We screen 9 crystals that contain sulfur for an effective electron mass of 0.517 mₑ, within 0.020 mₑ, calculating one candidate after another with PBE+D3 in CP2K. All structures had been relaxed with PBEsol before these calculations. From earlier calculations, the candidates have the following band gaps.

| candidate | band gap (eV) |
|---|---|
| Zn4Cd8Te4Se5S3 (P1) | 0.7 |
| Cd5SeS4 (R3m) | 0.8 |
| Zn2Cd4Se3S3 (P3m1) | 0.7 |
| Na2Li2SO (R3m) | 2.3 |
| KLiS2 (P3m1) | 1.4 |
| Zn4Cd8Te4Se3S5 (P1) | 0.7 |
| Si2SeS3 (C2) | 2.7 |
| Cd4HgS5 (P6_3mc) | 0.7 |
| Mg3Zn5Se4S4 (Pm) | 1.9 |

For crystals that contain sulfur, earlier results show band gaps and effective electron masses rising together in most cases, and the choice of candidates follows this. The effective electron mass of Cd5SeS4, the first candidate, comes out as 0.106 mₑ. To raise the result, Na2Li2SO is chosen for its larger band gap of 2.3 eV. It gives 0.378 mₑ. This is too low, so a crystal with a larger band gap is next: Si2SeS3, at 2.7 eV. It gives 0.504 mₑ. This is within tolerance of the target, 0.517 mₑ, so this crystal is the one sought. The search took three runs.